For AlGaInSb3 (P3m1), we search for the strain along [1-100] under uniaxial stress that yields a volume per atom of 32.36 Å³, allowing a deviation of 0.02 Å³. Each trial is a calculation with PET-OMat-S in UPET 0.3.1. The settings available for the runs are limited to 0, +0.75, +1.5 and +2.25 %.

A first calculation at 0 % returns 32.23 Å³. The result up to this point is too low. It is known that stretching a crystal usually gives it more volume, so the setting has to be shifted accordingly, and with +1.5 % the calculation gives 32.46 Å³. Drawing a straight line through the two latest results, we expect the target near +0.85 %. We therefore run at +0.75 %, the closest setting available, and obtain 32.35 Å³. Since this is within the tolerance, no further runs are needed, and the search ends after three runs.